A target formation energy sought across crystals that contain oxygen

This record addresses the following question: which of 9 crystals that contain oxygen has a formation energy of −2.751 eV/atom, within 0.100 eV/atom? The formation energy is calculated for one candidate at a time with r2SCAN in VASP.

Values of volume per atom from earlier calculations are available for all candidates and are shown here.

| candidate | structure | volume per atom (Å³) |
|---|---|---|
| ScSn2BiO6 | Amm2 | 14.91 |
| YSc3ZrHfO10 | Cm | 14.02 |
| LaY2TaO7 | Cmcm | 13.69 |
| WSnO5 | I4mm | 18.63 |
| MgO | wurtzite | 11.73 |
| GaCuSeO | P3m1 | 17.02 |
| Ba2ScBiO6 | Fm-3m | 14.80 |
| Ag2PbO2 | C2/c | 17.68 |
| ZrGeO4 | P2_1 | 10.64 |

Among crystals that contain oxygen, a larger volume per atom has mostly gone with a higher formation energy in earlier results, and the search uses this as a guide. Calculated first, YSc3ZrHfO10 has a formation energy of −3.855 eV/atom. Since the result is below target, Ag2PbO2 is chosen for its larger volume per atom of 17.68 Å³. It gives −0.666 eV/atom. A linear estimate from the last two results places the target near a volume per atom of 15.29 Å³. The closest remaining candidate is ScSn2BiO6, at 14.91 Å³, which yields −1.712 eV/atom. To bring the result down, a crystal with a smaller volume per atom is chosen, namely Ba2ScBiO6 at 14.80 Å³, and it yields −2.713 eV/atom. This value lies within the tolerance, which identifies the crystal sought. The search stops after four runs.